The goal is a volume per atom of 22.03 Å³ for Al2AsP (P-4m2), within 0.01 Å³. We change the strain along [110] under uniaxial stress and calculate the volume per atom with PBE, using VASP 6.6.1. The available settings are -1.5, -1, -0.5 and 0 %. No other values can be used.

The search starts at 0 %, with a result of 22.15 Å³. The current value is too high. Because stretching a crystal usually gives it more volume, the next setting is -1 %. This run gives 22.07 Å³. We draw a straight line through the last two results. It meets the target at about -1.50 %. We run at -1.5 %, the closest setting we have, and get 22.03 Å³. The result is within the tolerance. The search is done.